**Screening of crystals that contain indium for a chosen band gap**

This section looks among 11 crystals that contain indium for one whose band gap lies within 0.2 eV of 1.5 eV. Each candidate was calculated in turn with G0W0@PBEsol in VASP. I took the structures from an earlier relaxation with PBE. For all candidates the mean atomic mass is known beforehand, as shown here.

\begin{tabular}{lr}
\hline
candidate & mean atomic mass (u) \\
\hline
Li2GaInO4 (P-3m1) & 32.80 \\
InF3 (ReO3 type) & 42.95 \\
InAlN2 (P-4m2) & 42.45 \\
InBN2 (P-4m2) & 38.41 \\
ScInO3 (P6\_3/mmc) & 41.55 \\
GaInP2 (Cm) & 61.62 \\
Sc3InO6 (R3) & 34.57 \\
InPS3 (Immm) & 48.39 \\
InP (wurtzite) & 72.90 \\
Al2GaInO6 (Cm) & 33.45 \\
ScInN2 (Cm) & 46.95 \\
\hline
\end{tabular}

Earlier results for crystals that contain indium show that those with a higher mean atomic mass mostly have a smaller band gap, and I used this to guide the choice.

I began with InPS3, which gave 2.6 eV. With the result too high, a higher mean atomic mass was called for, and GaInP2 (61.62 u) came next, giving 1.4 eV. That places the crystal within the tolerance, and the search among the candidates ended there.